## Identifying, among crystals that contain fluorine, a crystal of given band gap

Which of 13 crystals that contain fluorine has a band gap of 4.750 eV, within 0.200 eV, is determined by calculating the band gap of one candidate at a time with PBE+D3(BJ) in SIESTA 5.4.2. The candidates and their formation energy, known from earlier calculations, are as follows.

<table>
<tr><th>candidate</th><th>structure</th><th>formation energy (eV/atom)</th></tr>
<tr><td>LiGaF4</td><td>R-3m</td><td>-2.82</td></tr>
<tr><td>Cs2CdCl3F</td><td>I4mm</td><td>-2.11</td></tr>
<tr><td>NaPF4</td><td>Cmcm</td><td>-2.46</td></tr>
<tr><td>BaCuTeF</td><td>P4/nmm</td><td>-2.02</td></tr>
<tr><td>CaF2</td><td>Pmc2_1</td><td>-4.07</td></tr>
<tr><td>K4IF3</td><td>Pm-3m</td><td>-2.39</td></tr>
<tr><td>BaAgTeF</td><td>P4/nmm</td><td>-2.09</td></tr>
<tr><td>Cs2CdClF3</td><td>Immm</td><td>-2.47</td></tr>
<tr><td>LiLaF4</td><td>P-6m2</td><td>-3.78</td></tr>
<tr><td>CaF2</td><td>Pnma</td><td>-4.25</td></tr>
<tr><td>Cs2InAgF6</td><td>Fm-3m</td><td>-2.55</td></tr>
<tr><td>K4I3F</td><td>Pm-3m</td><td>-1.99</td></tr>
<tr><td>Li2SnF6</td><td>P-31m</td><td>-2.97</td></tr>
</table>

For crystals that contain fluorine, earlier results indicate that the band gap is mostly smaller where the formation energy is higher. This trend is used to select the next candidate.

The search begins with LiLaF4, which gives 5.027 eV. As the result lies above the target, Li2SnF6 is chosen next for its higher formation energy of -2.97 eV/atom. It yields 4.618 eV. The result agrees with the target of 4.750 eV within the tolerance, and this crystal is therefore the one that was sought.